Task: find the pressure at which the maximum zone-centre phonon frequency without LO shift of HgPbS2 (R-3m) reaches 242 cm⁻¹, within 2 cm⁻¹. Calculations use PET-OMAD-S in UPET. Results can be obtained only for 0, 2, 4, 6 and 8 GPa.

At 0 GPa, the first calculation gives 226 cm⁻¹. The first run used a setting at the end of the range. Its result was too low. Only settings on one side remain. The next run uses 4 GPa. It gives 248 cm⁻¹. By a straight line through the last two results, the target lies at about 2.9 GPa. Closest setting: 2 GPa. It gives 241 cm⁻¹. This is within the tolerance. The search ends after three runs.